It is asked which of 11 crystals of space group R-3 has a band gap of 1.6 eV, within 0.1 eV. The band gap is calculated with rev-vdW-DF2 in VASP for one candidate at a time. Earlier calculations provide the mean nearest-neighbour distance for every candidate. These values are collected in the following table.

| candidate | mean nearest-neighbour distance (Å) |
|---|---|
| Si2H2O3 | 1.5397 |
| CoPSe3 | 2.3592 |
| GaPSe3 | 2.3417 |
| MgSnO3 | 2.0549 |
| CrSiS3 | 2.2178 |
| TiW2Se6 | 2.5433 |
| CrSiSe3 | 2.3546 |
| CrSiTe3 | 2.5397 |
| Sn2O3 | 2.1053 |
| TiNb2Se6 | 2.5741 |
| FeCl3 | 2.3885 |

Among crystals of space group R-3, earlier results indicate that the band gap is mostly smaller where the mean nearest-neighbour distance is larger. The candidates are selected with this in mind.

The calculation is first performed for TiW2Se6, yielding a band gap of 0.0 eV. This result is too low, so a crystal with a smaller mean nearest-neighbour distance is taken next: GaPSe3, with a mean nearest-neighbour distance of 2.3417 Å. It gives 0.0 eV. Since the value falls short of the target, a candidate with a smaller mean nearest-neighbour distance is chosen, namely MgSnO3 (2.0549 Å). The calculation yields 2.7 eV. A straight line through the last two points meets the target at a mean nearest-neighbour distance of about 2.1717 Å. The candidate nearest to this among those left is CrSiS3 (2.2178 Å), which gives 0.6 eV. If the last two results are joined by a straight line, the target corresponds to a mean nearest-neighbour distance of about 2.1402 Å. Among the remaining crystals, Sn2O3, at 2.1053 Å, lies nearest. It yields 2.4 eV. For a target of 1.6 eV, the results and the rule of the search point to a mean nearest-neighbour distance between 2.1053 Å and 2.2178 Å. None of the candidates not yet computed has a mean nearest-neighbour distance in this range, and the search was therefore concluded after five runs. The closest result was that of Sn2O3, at 2.4 eV.